This search looked for the pressure that gave CsPbI2Cl (Pmmm) an effective hole mass of 0.543 mₑ, within 0.009 mₑ. The effective hole mass was calculated with PBE, using Quantum ESPRESSO. Calculations could be done only for the settings 0, 1, 2, 3 and 4 GPa, and no values between or beyond these were available.

A first run was made at 1 GPa. It gave 0.493 mₑ. The value was below the target. Since one run could not show the direction, a second run was made at 0 GPa, which gave 0.539 mₑ. This was within the tolerance of the target, so the search ended.